## Finding the biaxial strain in the (110) plane that gives BAsO4 (I-4) the wanted band gap

The aim is to locate the biaxial strain in the (110) plane for which BAsO4 (I-4) has a band gap of 4.557 eV, accurate to 0.006 eV, and Quantum ESPRESSO 7.5 calculations at the revPBE+D3(BJ) level serve this purpose. Structural relaxation preceded the calculations and was performed with PBEsol. Calculations are available only at 0, +1, +2 and +3 %, so the answer has to be drawn from these settings.

A calculation at 0 % provides the starting value of 4.689 eV. A value that is too high at the very end of the range leaves only the settings on one side to be tried, and the search accordingly moved to +2 %, where the result was 4.612 eV. A straight line through the last two runs reaches the target at about +3.4 %, and the nearest available setting, +3 %, gives 4.559 eV. This value is within the tolerance of the target, so no further runs were needed, and the search was complete after three runs.